Search over share of Ga replaced by Al for Ga6As3P2N (Cm). Target density: 3.55 g/cm³ ± 0.09 g/cm³. Method r2SCAN, program unnamed. Runs are possible only at 0, 16.7, 66.7, 83.3 and 100 %.

At 16.7 % the result is 4.79 g/cm³. Too high, and the direction is not yet known. Second run at 66.7 %: 3.85 g/cm³. Drawing a line through the last two results gives about 83 %. At 83.3 % the result is 3.54 g/cm³. Done: 3.54 g/cm³ at 83.3 %. Three runs in all.